Using MACE-MPA-0 in MACE 0.3.16, we look for the strain along [110] under uniaxial stress that brings the density of GaSe (I4/mcm) to 5.17 g/cm³, within 0.01 g/cm³. We can run calculations at -2.4, -1.2, 0, +1.2 and +2.4 % and at no other settings.

The search begins with a run at 0 %, giving 5.08 g/cm³. The value so far is too low. Since stretching a crystal usually lowers its density, the next run moves to -2.4 %, which gives 5.16 g/cm³. The result lies within the tolerance, which ends the search after two runs.